The aim is to identify, among 15 crystals of space group P-6m2, a crystal with a transverse speed of sound within 0.1 km/s of 4.8 km/s. The transverse speed of sound is obtained with PET-MAD-S 1.6 in UPET for a single candidate at a time. Previous calculations have established the volume per atom of all candidates. The values are collected in the table that follows.

<table>
<tr><th>candidate</th><th>volume per atom (Å³)</th></tr>
<tr><td>HfNb2VN4</td><td>10.4</td></tr>
<tr><td>BaLiBi</td><td>33.8</td></tr>
<tr><td>MgHgSe2</td><td>27.1</td></tr>
<tr><td>InAg2Sn</td><td>21.3</td></tr>
<tr><td>TiNbAlC</td><td>14.1</td></tr>
<tr><td>V2SiS2N2</td><td>11.5</td></tr>
<tr><td>ZrHfCN</td><td>12.3</td></tr>
<tr><td>Ti4AlSiN2</td><td>12.8</td></tr>
<tr><td>Zr6AlSiC4</td><td>15.7</td></tr>
<tr><td>BaAlGe</td><td>28.3</td></tr>
<tr><td>YZrHf2</td><td>24.6</td></tr>
<tr><td>NbMo2N3</td><td>10.3</td></tr>
<tr><td>MgZnSe2</td><td>23.4</td></tr>
<tr><td>Zr2W3N5</td><td>10.9</td></tr>
<tr><td>HfNbCN</td><td>13.5</td></tr>
</table>

The choice follows a trend seen in earlier results for crystals of space group P-6m2, in which a larger volume per atom mostly goes with a lower transverse speed of sound.

The first calculation concerns V2SiS2N2, and the result is 5.5 km/s. This is too high, so a crystal with a larger volume per atom is taken next: Zr6AlSiC4, whose volume per atom is 15.7 Å³. It gives 4.2 km/s. Drawing a straight line through the last two points, one expects the target at a volume per atom of roughly 13.8 Å³. TiNbAlC, with 14.1 Å³, lies nearest to this and yields 4.8 km/s. Since this result is within the tolerance, the crystal in question is the one looked for.